# Biaxial strain in its plane required for a target mean nearest-neighbour distance of ReMo2SeS5 (single layer)

Calculations with CHGNet 0.3.0 in the chgnet package determine the biaxial strain in its plane at which the mean nearest-neighbour distance of ReMo2SeS5 (single layer) comes to 2.4078 Å, within 0.0010 Å. Runs can be performed at -0.8, 0, +0.8 and +1.6 % and at no other setting.

First run: 0 %, with 2.4016 Å. Because stretching a crystal usually moves its atoms apart, a value that is too low calls for a move to +0.8 %. That setting gives 2.4080 Å. This meets the target within the tolerance, and no further runs are needed.